# Worked example: finding the pressure at which NiAu3 (Cu3Au type) reaches a chosen minimum optical phonon frequency

Let us find the pressure at which NiAu3 (Cu3Au type) reaches a minimum optical phonon frequency of 81 cm⁻¹, to within 1 cm⁻¹. We try settings one at a time, calculating each with UPET 0.3.1 at the PET-OMat-S level. The available settings are limited to 0, 2, 4, 6 and 8 GPa.

The first run, at 0 GPa, gives 78 cm⁻¹. We began at one end of the range and got a value below the target. The search can only continue in one direction now. Trying 4 GPa gives 86 cm⁻¹. A straight line through the last two runs reaches the target at about 1.5 GPa. The nearest available setting is 2 GPa, and it gives 82 cm⁻¹. That is within the tolerance of the target, so no further runs are needed.